Matching a required mean nearest-neighbour distance within crystals that contain cobalt

Goal: pick, from 12 crystals that contain cobalt, a crystal with a mean nearest-neighbour distance of 2.5173 Å within 0.0030 Å. The mean nearest-neighbour distance comes from MEAM runs in LAMMPS 22 Jul 2025, one candidate at a time. The table below lists the known mean atomic mass of each candidate.

```
candidate          mean atomic mass (u)
FeCo4 (Immm)                         58
MnFeCo3Ni3 (P4mm)                    58
FeCo2Ni (P4/mmm)                     58
Mn3Co2Ni7 (P2/m)                     58
Fe4CoNi3 (P4mm)                      57
Fe3CoNi8 (Pmmm)                      58
Fe7Co (P2/m)                         56
Co2Cu (CdI2 type)                    60
CoCu (P4/nmm)                        61
Fe2CoNi (P2/m)                       57
MnFeCo2 (P2/m)                       57
MnFe4Co3 (Pm)                        57
```

Earlier results show a trend within crystals that contain cobalt. A higher mean atomic mass mostly comes with a larger mean nearest-neighbour distance, which points to the next candidate.

Starting with Fe7Co, we obtain 2.4636 Å.

Below target. Next comes FeCo4, with a higher mean atomic mass (58 u), and the result is 2.4676 Å.

Too low. The next choice is Co2Cu, with a higher mean atomic mass of 60 u, and it returns 2.4952 Å.

That is too low, so the next candidate has a higher mean atomic mass: CoCu, at 61 u. It gives 2.5177 Å.

This crystal satisfies the target of 2.5173 Å within the tolerance, and the search closes after four runs.